The target is a substitution energy of 2.0 eV, within 0.2 eV, among 10 point defects in crystals that contain aluminium. Each candidate's substitution energy is calculated in turn with PBE in VASP 6.6.1.

Earlier calculations already give the change in volume per atom of every candidate. They are listed below.

| candidate | crystal structure | defect | change in volume (%) |
|---|---|---|---|
| AlFe2BiO6 | R3 | Sn-doped, cell of 40 atoms | 2.431 |
| LaYAlGaO6 | R3 | Cd-doped, cell of 40 atoms | 5.071 |
| ScAl3N4 | Pmm2 | Pb-doped, cell of 32 atoms | 4.222 |
| AlCu6Ir | P4/mmm | Ni-doped, cell of 32 atoms | −0.858 |
| InAlN2 | Cm | Pb-doped, cell of 36 atoms | 3.722 |
| CsAl3 | I-4m2 | Sn-doped, cell of 24 atoms | 1.282 |
| TiAl4Cu | P4/nmm | Ta-doped, cell of 24 atoms | −0.030 |
| AlGaPN | Pmm2 | Sn-doped, cell of 32 atoms | 1.877 |
| AlIn | R-3m | Si-doped, cell of 32 atoms | −1.681 |
| GaAlAs2 | Pmn2_1 | Pb-doped, cell of 32 atoms | 2.780 |

Earlier results for point defects in crystals that contain aluminium show that those with a larger change in volume per atom mostly have a higher substitution energy. I used this to choose the candidates.

1. I started with Pb-doped InAlN2. Its substitution energy comes out as 5.1 eV.
2. Since the value is too high, the next choice is Sn-doped CsAl3, whose change in volume per atom is smaller at 1.282 %. The result is −0.3 eV.
3. A straight line through the last two results puts the target at a change in volume per atom of about 2.321 %. Of those left, Sn-doped AlFe2BiO6 comes nearest (2.431 %), and it gives −0.3 eV.
4. Since the value is too low, the next choice is Pb-doped GaAlAs2, whose change in volume per atom is larger at 2.780 %. The result is 1.9 eV.

This crystal is the one being sought, so the search ends after four runs.